## Reaching a target volume per atom in Li3PS4 (I-42m) through the strain along [110] under uniaxial stress

Runs with PET-OMat-S in UPET 0.3.1 were used to locate the strain along [110] under uniaxial stress at which the volume per atom of Li3PS4 (I-42m) equals 19.75 Å³ to within 0.01 Å³. We can run the calculations at -2, -1, 0, +1 and +2 % and at no other setting.

Starting at +2 %, the result is 19.90 Å³. So far the value is too high. The next setting follows from the fact that stretching a crystal usually gives it more volume, which points to 0 %. Its result is 19.81 Å³. A straight line through the last two runs reaches the target at about -1.3 %. The nearest available setting is -1 %, which gives 19.75 Å³. With this result inside the tolerance, the search is complete after three runs.

All runs mentioned so far are collected below in the order they were run.

```
strain (%)	volume per atom (Å³)
2	19.90
0	19.81
-1	19.75
```